### Search over pressure for a chosen volume per atom of ZnSn3O4 (P4mm)

I want the pressure at which ZnSn3O4 (P4mm) has a volume per atom of 17.7 Å³, to within 0.1 Å³. The runs are rev-vdW-DF2 calculations in VASP 6.6.1. The settings available to me are 0, 0.5, 1 and 2 GPa, and no others.

At 1 GPa the first run gives 17.0 Å³. The value so far is too low. Since pressure lowers the volume per atom, I moved to 0 GPa, which gives 17.7 Å³. That is within the tolerance, so I stop here after two runs.